# Search among crystals of space group I422 for a given mean nearest-neighbour distance

Which of these 11 crystals of space group I422 reaches a mean nearest-neighbour distance of 2.7344 Å within 0.0100 Å? Running them in turn with PBEsol in SIESTA 5.4.2.

Mean atomic mass for all candidates, known beforehand:

```
candidate   mean atomic mass (u)
Zr4CoHg                      104
SrCaCo8Sn4                    77
Zr4CoCu                       81
SrCaPd8Sn4                   104
MnRuSn4                      105
Zr4CoAu                      103
AuRhPb4                      188
NiAuPb4                      181
MnCoSn4                       98
MnIn4Cu                       96
MnFeSn4                       98
```

For crystals of space group I422, a higher mean atomic mass mostly goes with a larger mean nearest-neighbour distance. That is from earlier results. We use it to pick the next candidate.

Started with SrCaPd8Sn4. Got 2.7466 Å. Too high. Next comes MnCoSn4, whose mean atomic mass is lower at 98 u. Its result is 2.7331 Å. This crystal is the one we wanted. Search done after two runs.